Calculations with PET-OMAD-S in UPET 0.3.1 were used to determine the biaxial strain in the (0001) plane at which the strain normal to the plane of Ga3InO6 (R3) reaches -1.741 %, within 0.200 %. No settings other than -2, -1, +1 and +2 % were considered in the calculations.

At +1 %, the first run yields -0.847 %.

The next run used +2 %, which gave -1.626 %. This setting was chosen on the side indicated by physics, since a crystal that is stretched in a plane usually gets thinner across it and the preceding value was too high.

The deviation from the target is within the tolerance. The search was therefore closed.